## Which of the crystals of space group Cm comes closest to the target minimum optical phonon frequency

The question for this part of the work was which of 11 crystals of space group Cm reaches a minimum optical phonon frequency of 58.9 cm⁻¹, within 2.0 cm⁻¹. We answered it with SevenNet-l3i5+D3(BJ) calculations in SevenNet, one candidate after another. As a starting point, the bulk modulus of each candidate, obtained in earlier calculations, is given in the table below.

| candidate | bulk modulus (GPa) |
|---|---|
| Al3In5As4P4 | 61.81 |
| MgZn4CdO6 | 126.60 |
| Al3Ga5As4P4 | 76.27 |
| Al3InO6 | 164.44 |
| GeSnBi4Te8 | 44.76 |
| Ga3In3Se4S2 | 29.20 |
| ScInO3 | 138.98 |
| HfSn2Se5S | 31.54 |
| GaIn5Se6 | 28.90 |
| ZrHf3N4Cl4 | 58.61 |
| AlGa4As4P | 69.21 |

Earlier results for crystals of space group Cm show that those with a higher bulk modulus mostly also have a higher minimum optical phonon frequency, and this was used to guide the choice of candidates.

For Al3In5As4P4, the first candidate, the minimum optical phonon frequency turned out to be 47.6 cm⁻¹.

The result was too low. We therefore chose a candidate with a higher bulk modulus, Al3Ga5As4P4 with 76.27 GPa, and obtained 59.8 cm⁻¹.

With this result the sought crystal had been found, and no further candidates were examined.